Finding the biaxial strain in the (110) plane that gives CaTl2Si2 (P4mm) a chosen in-plane stress

Goal: an in-plane stress of -0.7 GPa for CaTl2Si2 (P4mm), within 0.1 GPa, by choosing the biaxial strain in the (110) plane. Method: PBEsol, run in Quantum ESPRESSO 7.5. Runs are available only at -1, -0.5, +0.5 and +1 %.

The starting point is +0.5 %. There the value is 0.4 GPa. So far the value is too high. We know that more stretching needs more tensile stress. The search therefore moves to -0.5 %. The result is -0.3 GPa. The last two runs define a straight line. That line hits the target at roughly -1.07 %. The run at -1 %, the nearest setting, gives -0.7 GPa. That result is close enough to the target of -0.7 GPa. The search stops here.